Be4I5Br3 (P1): adjusting pressure to reach a required band gap

In this example, runs with LDA in GPAW are made at different settings of pressure until the band gap of Be4I5Br3 (P1) lies within 0.01 eV of 4.31 eV. The structures were not relaxed with the method used here but were obtained earlier with r2SCAN+D3(BJ). Runs can be carried out at 0, 0.5, 1 and 1.5 GPa, and at no other setting.

We begin at 0 GPa, which yields 4.50 eV.

An extreme setting was used first, and the value it produced is above the target. Because no setting lies further out, the search proceeds inward to 1 GPa, which gives 4.31 eV. This is within the tolerance, so the search ends.